Crystals that contain arsenic screened for effective hole mass

Among 8 crystals that contain arsenic, I searched for one with an effective hole mass of 0.116 mₑ, within 0.010 mₑ. The calculations used MS2 in GPAW, one candidate per run. The structures were not relaxed with the method used here. That step was done with r2SCAN. The band gap of every candidate is already known from earlier calculations. I have listed them below.

| candidate | structure | band gap (eV) |
|---|---|---|
| AlTlAsP | R3m | 0.49 |
| Al2Ga4AsP5 | P1 | 1.90 |
| Al2Ga4As3P3 | P1 | 1.75 |
| Al4AsP3 | Pm | 2.16 |
| AlGa2As3 | Cc | 1.39 |
| Al2Ga4As5P | P1 | 1.50 |
| Al8AsP7 | Cm | 1.87 |
| AlIn2As3 | Pm | 0.67 |

Earlier results for crystals that contain arsenic show that those with a larger band gap mostly have a larger effective hole mass. I used that to choose among the candidates.

Al2Ga4AsP5 came first. Its effective hole mass is 0.332 mₑ.

The result is above the target. I moved to a crystal with a smaller band gap, AlIn2As3 with 0.67 eV. It comes out at 0.121 mₑ.

This is the one. The search among the crystals stops here.